### Finding a target substitution energy among silicon-doped crystals that contain arsenic

Goal: a substitution energy of 2.2 eV, to within 0.1 eV. The candidates are 11 silicon-doped crystals that contain arsenic. SevenNet-0 calculations in SevenNet 0.13.0 are run for one at a time.

Each candidate has a known distance to the site's neighbours. These values come from earlier calculations and are listed below.

```
candidate    crystal structure                      defect  mean distance to neighbours (Å)
AlGaAsN                   P3m1  Si-doped, cell of 32 atoms                             2.32
Ga2InAs3                  Imm2  Si-doped, cell of 30 atoms                             2.49
InAs               zinc blende  Si-doped, cell of 32 atoms                             2.60
AlGaAsP                   P3m1  Si-doped, cell of 32 atoms                             2.39
Rb3As                 P6_3/mmc  Si-doped, cell of 24 atoms                             3.87
In2AsP                   P-4m2  Si-doped, cell of 32 atoms                             2.59
In3SbAsN                  P3m1  Si-doped, cell of 24 atoms                             2.56
Ga5As3P2                   R3m  Si-doped, cell of 40 atoms                             2.43
Al3Ga4As5P2                R3m  Si-doped, cell of 42 atoms                             2.42
VZn2BAs4                   I-4  Si-doped, cell of 32 atoms                             2.39
Al5GaSb2As4                 Cm  Si-doped, cell of 24 atoms                             2.49
```

We can use a trend here. Earlier results for silicon-doped crystals that contain arsenic show that the substitution energy is mostly higher where the distance to the site's neighbours is larger. This points to the next candidate. For Si-doped VZn2BAs4, the first candidate, the calculation gives -0.6 eV. The value is below the target. Next is Si-doped Rb3As, with a larger distance to the site's neighbours of 3.87 Å. It gives 2.2 eV. This is within the tolerance. It is the crystal we were looking for.